# Finding the strain along [001] under uniaxial stress that gives Ge3SnO8 (P2) the wanted mean nearest-neighbour distance

The question here is at which strain along [001] under uniaxial stress the mean nearest-neighbour distance of Ge3SnO8 (P2) reaches 1.8985 Å, within 0.0010 Å. We answer it with optB88-vdW calculations in CP2K. Only a fixed set of settings is available for runs, namely -2, -1, 0, +1 and +2 %.

At 0 %, the first calculation gives 1.9085 Å. So far the result is too high. The physics helps here: stretching a crystal usually moves its atoms apart. Following that, we go to -1 %, which gives 1.9034 Å.

A straight line through the last two runs reaches the target at about -2.0 %. The nearest available setting is -2 %, which gives 1.8982 Å. The target of 1.8985 Å is met within the tolerance, and the search ends here.